For KI (rock salt), the entropy at 298 K depends on the share of K replaced by Rb. Runs with PBEsol in VASP 6.6.1 find the share of K replaced by Rb that gives 56.27 J/(K·mol of atoms), within 0.60 J/(K·mol of atoms). The available settings are 0, 25, 75 and 100 %. No other setting can be run.

The first run, at 0 %, gives 53.40 J/(K·mol of atoms). The first run used a setting at one end of the range. Its value was too low. Only settings on one side remain. The next run uses 25 %. It gives 55.13 J/(K·mol of atoms).

The step helped, but more is needed. At 75 %, the run gives 57.95 J/(K·mol of atoms). Between 25 % and 75 % there is no further setting. The target 56.27 J/(K·mol of atoms) lies between their results. Neither is within the tolerance. We report 25 % as the closest, with 55.13 J/(K·mol of atoms). A straight line through the two results gives about 45 %.